The question here is at which pressure the volume per atom of TaSbO5 (Cmcm) reaches 18.4 Å³, within 0.1 Å³. I answer it with calculations using PBE in Quantum ESPRESSO. The setup allows runs at 0, 1.5, 3, 4.5 and 6 GPa, with no settings in between or beyond these.

The run at 4.5 GPa comes out at 17.6 Å³.

So far the result is too low. It is known that pressure lowers the volume per atom. That points to 3 GPa as the next setting, and it gives 18.0 Å³.

A linear estimate from the last two points puts the target near 1.5 GPa. I run at 1.5 GPa, the closest setting, and get 18.4 Å³.

This meets the target of 18.4 Å³ within the tolerance, which ends the search.